Adjusting the biaxial strain in the (100) plane to obtain a given mean nearest-neighbour distance in In2SiGeO7 (Cm)

I looked for the biaxial strain in the (100) plane at which the mean nearest-neighbour distance of In2SiGeO7 (Cm) reaches 1.768 Å, within 0.001 Å, by calculating it with MACE-MPA-0 in MACE. Only -1.5, -0.75, 0, +0.75 and +1.5 % can be used as settings.

Starting at +0.75 %, I obtain 1.777 Å. I found the value to be too high. As stretching a crystal usually moves its atoms apart, the next setting to try was -0.75 %, and it gave 1.771 Å. Drawing a straight line through the two most recent results puts the target at roughly -1.50 %. The nearest setting I can use is -1.5 %. It gives 1.768 Å. This is within the tolerance of the target, so I stopped the search here.